Target maximum gap near the Fermi level among point defects in crystals that contain tin

Goal: a maximum gap near the Fermi level of 1.037 eV, within 0.040 eV, among 12 point defects in crystals that contain tin. One candidate per run, calculated with PBE in the unnamed code.

Earlier calculations give the distance to the site's neighbours of each candidate:

```
candidate      crystal structure                      defect  mean distance to neighbours (Å)
CdSnPb4Te6                 P-3m1  Ag-doped, cell of 36 atoms                            3.106
Zn2GeSnO6                     R3   F-doped, cell of 40 atoms                            2.267
Ba2TiSnO6                  Fm-3m  Fe-doped, cell of 40 atoms                            1.982
BeCdSn2P4                    I-4  In-doped, cell of 32 atoms                            2.559
SiGeSn2O8                   Cmm2  In-doped, cell of 48 atoms                            2.130
SnS2                       Fd-3m  Al-doped, cell of 24 atoms                            2.463
SnBi2Te4                       –                25% I, sheet                            3.491
ZnSnP2                     P-4m2  Si-doped, cell of 32 atoms                            2.489
SnO2                        Pbcn  Ga-doped, cell of 24 atoms                            2.035
ZnSnO3                      C2/m  Sb-doped, cell of 30 atoms                            2.150
SiGeSnN4                      Pm   V-doped, cell of 28 atoms                            1.869
Mg2Zn3SnSe3S3               P31m  As-doped, cell of 36 atoms                            2.529
```

Earlier results for point defects in crystals that contain tin indicate that those with a larger distance to the site's neighbours mostly have a smaller maximum gap near the Fermi level, and the search uses this.

First, V-doped SiGeSnN4 is calculated. Its maximum gap near the Fermi level is 1.370 eV. This is too high, so the next candidate has a larger distance to the site's neighbours: Sb-doped ZnSnO3, with 2.150 Å. It gives 1.489 eV. Against the rule of thumb, Sb-doped ZnSnO3 moved the result away from the target. Distance to the site's neighbours alone does not decide, and the search goes on. To lower the result, In-doped BeCdSn2P4 is tried, with a larger distance to the site's neighbours of 2.559 Å. It gives 0.668 eV. The last two results give a linear estimate of about 2.375 Å for the distance to the site's neighbours, so Al-doped SnS2, at 2.463 Å, is next. It gives 1.014 eV. This crystal is the one sought, and the search ends.